**Search over pressure for a wanted density of InBr (Cmcm)**

Sought: the pressure at which InBr (Cmcm) has a density of 5.83 g/cm³, within 0.04 g/cm³. Calculations with r2SCAN in VASP. The available settings are limited to 0, 1.5, 3 and 4.5 GPa.

Run 1 at 0 GPa: 4.97 g/cm³. 3 GPa comes next, because the value is too low and pressure raises the density. It yields 5.60 g/cm³. A straight line through the last two results points to about 4.1 GPa. The nearest setting, 4.5 GPa, gives 5.83 g/cm³. The search is complete after three runs, as this result lies within tolerance.

The runs described above, in order:

```
pressure (GPa)  density (g/cm³)
0                          4.97
3                          5.60
4.5                        5.83
```